Calculations with PBEsol in GPAW 26.7.0 were used to find the share of As replaced by P at which ZnAlAsS (R3m) has a density of 3.691 g/cm³, within 0.030 g/cm³. Only the settings 0, 33.3, 66.7 and 100 % can be computed.

The first run, at 100 %, gave 3.251 g/cm³.

At the end of the range, the first run fell short of the target. This leaves only settings on one side as candidates. We therefore turn to 66.7 %. It gives 3.486 g/cm³.

The last two runs define a straight line that meets the target at roughly 38 %. The nearest setting we could use was 33.3 %, and it gave 3.709 g/cm³.

This meets the tolerance. In total, the search required three runs.

All runs are collected in the following table in chronological order.

```
share replaced (%)  density (g/cm³)
100                           3.251
66.7                          3.486
33.3                          3.709
```